Sought here is the biaxial strain in the (001) plane that gives CoSi2 (fluorite) a strain normal to the plane of -1.846 % within 0.400 %. The values come from PBEsol in GPAW. Runs are possible only at -3, -1.5, +1.5 and +3 %.

First run: -1.5 %, giving 1.954 %. The value so far is too high. Since a crystal that is stretched in a plane usually gets thinner across it, the next run moves to +3 %, which gives -3.212 %. A straight line through the last two runs reaches the target at about +1.8 %. The nearest available setting, +1.5 %, gives -1.725 %. The target of -1.846 % is met within the tolerance, and the search is complete after three runs.